**A target minimum direct gap among crystals that contain selenium**

Which of 8 crystals that contain selenium has a minimum direct gap of 1.381 eV, within 0.060 eV? We calculate the minimum direct gap for one candidate at a time with SCAN in VASP 6.6.1. Before these calculations, each structure was relaxed with PBE.

The mean atomic mass is already known for each candidate.

| candidate | structure | mean atomic mass (u) |
|---|---|---|
| WSe3 | P-42_1m | 105.2 |
| Mg6ZnSnSe8 | C2/m | 60.1 |
| ZrPbSe3 | P4mm | 107.1 |
| Hf3TiSe8 | P-4m2 | 101.3 |
| Cd6Te5Se | P31m | 116.0 |
| InSe | Pnnm | 96.9 |
| NaLiSe | half-Heusler | 36.3 |
| GaPSe4 | I-4 | 69.4 |

Among crystals that contain selenium, those with a higher mean atomic mass mostly have a smaller minimum direct gap, according to earlier results. The search follows this.

The first calculation, for GaPSe4, gives a minimum direct gap of 2.208 eV.

This lies above the target. We move to a higher mean atomic mass and pick InSe (96.9 u). It gives 1.452 eV.

With a straight line through the last two results, we expect the target near a mean atomic mass of 99.5 u. We take Hf3TiSe8 (101.3 u) and get 0.319 eV.

The search ends without a match. By the results so far and the search rule, the wanted crystal should have a mean atomic mass between 96.9 u and 101.3 u. No untried candidate lies in that range. The closest result was InSe's, at 1.452 eV.